This exercise finds the biaxial strain in the (0001) plane giving CoNiO3 (R-3) a volume per atom of 8.45 Å³, within 0.02 Å³. All runs are PBEsol calculations in VASP. Only the settings -4.5, -3, -1.5 and 0 % are available for runs.

At 0 %, the first calculation yields 8.58 Å³. The value so far is too high. Since stretching a crystal usually gives it more volume, the next run uses −1.5 %. It gives 8.46 Å³. This falls within the tolerance. The search is complete after two runs.